This section describes a search among 15 films that contain hydrogen for an ionisation energy of 7.44 eV, allowing 0.20 eV. Candidates are calculated one at a time with PBEsol in Quantum ESPRESSO.

The table below lists the band gap of each candidate, as known from earlier calculations.

```
candidate         crystal structure                     film  band gap (eV)
NaH(001)                  rock salt                   12.0 Å            3.3
Na4H2ICl(11-20)                   –    7 Å, I at the surface            3.3
Li3Al3H2F10(110)                  –    9 Å, H at the surface            5.5
AgHF2(11-20)                   R-3m                    3.7 Å            2.5
NaAsHF5(001)                      –    8 Å, H at the surface            5.6
Li3CuHN(001)                      –  10 Å, Cu at the surface            0.6
RbH(001)                  rock salt                   11.9 Å            2.8
NaBH4(001)                 P4_2/nmc                    5.8 Å            5.8
Ca2HN(10-10)                  P-3m1                   12.0 Å            0.7
Rb2CaH3Br(001)                    –  15 Å, Br at the surface            3.4
LiHC2O2(010)                    P-1                   14.1 Å            3.0
Na2LiH3S3(100)                    –  11 Å, Li at the surface            3.0
La4H3N3(100)                   P2/m                   12.0 Å            1.4
Mg3HF5(110)                       –   10 Å, H at the surface            3.6
Na2HCl(11-20)                     –   7 Å, Cl at the surface            3.3
```

To guide the choice, we rely on earlier results for films that contain hydrogen: in these, a larger band gap is mostly found together with a higher ionisation energy.

Starting with Li3CuHN(001), we obtain an ionisation energy of 4.62 eV.

Since the value is too low, we choose Rb2CaH3Br(001), which has a larger band gap of 3.4 eV. The calculation yields 5.80 eV.

This is too low, so the next candidate should have a larger band gap. We take Li3Al3H2F10(110), with a band gap of 5.5 eV, and obtain 7.54 eV.

With this value inside the tolerance, the search is complete after three runs, and this crystal is the one sought.